Problem: find the biaxial strain in the (001) plane for which the calculated volume per atom of Al7Ni (C2/m) lies within 0.02 Å³ of 14.77 Å³. Method: r2SCAN, in the unnamed code. Only the following settings are available for runs: -2.25, -1.5, -0.75 and 0 %.

We begin at 0 % and obtain 14.90 Å³.

Our current result is too high. We know that stretching a crystal usually gives it more volume, and this tells us to move to -0.75 %. There the value is 14.76 Å³.

That is within the tolerance, and the search is complete.